## Locating a crystal with a specified longitudinal speed of sound among crystals of space group R-3m

Target: a longitudinal speed of sound of 5.089 km/s, within 0.100 km/s, among 14 crystals of space group R-3m. Candidates are calculated sequentially with SevenNet-0 in SevenNet. Earlier calculations give the following values of volume per atom for the candidates.

| candidate | volume per atom (Å³) |
|---|---|
| LiTlF4 | 12.757 |
| HfVO4 | 10.026 |
| CuPtO2 | 11.028 |
| Al4AgRhRu2 | 14.050 |
| LiCoIrSi | 11.585 |
| YAl4N5 | 9.754 |
| KYF4 | 16.459 |
| Ge2SeS | 21.704 |
| Sn2SeS | 26.430 |
| Al4AgPtRu2 | 14.300 |
| YGa4N5 | 10.815 |
| Co4NiSi10 | 12.950 |
| Zr2CO | 12.748 |
| Pb2SeS | 28.571 |

Among crystals of space group R-3m, a larger volume per atom has mostly gone with a lower longitudinal speed of sound in earlier results. The search uses this to decide which candidate to try.

1. We begin with Zr2CO, which gives 6.668 km/s.
2. As the value exceeds the target, a crystal with a larger volume per atom is chosen next. This is Ge2SeS, at 21.704 Å³, and the result is 4.529 km/s.
3. The last result is short of the target, so the search moves to KYF4, which has a smaller volume per atom (16.459 Å³). It returns 5.019 km/s.

With this result inside the tolerance, the crystal sought has been found.